**Finding the biaxial strain in the (010) plane at which Si (C2/m) reaches a wanted mean nearest-neighbour distance**

We look for the biaxial strain in the (010) plane at which Si (C2/m) has a mean nearest-neighbour distance of 2.359 Å (to within 0.002 Å), using PET-MAD-S 1.6 in UPET 0.3.1. Runs can be performed at 0, +1.2, +2.4 and +3.6 %, but not at any intermediate setting.

We start at 0 %, which gives 2.343 Å.

Given that stretching a crystal usually moves its atoms apart, we step from a result that is too low to +2.4 %. There we find 2.372 Å.

The last two runs suggest, on a straight line, a setting of about +1.3 %. We use +1.2 % and get 2.359 Å.

This is within the tolerance, so the search ends here after three runs.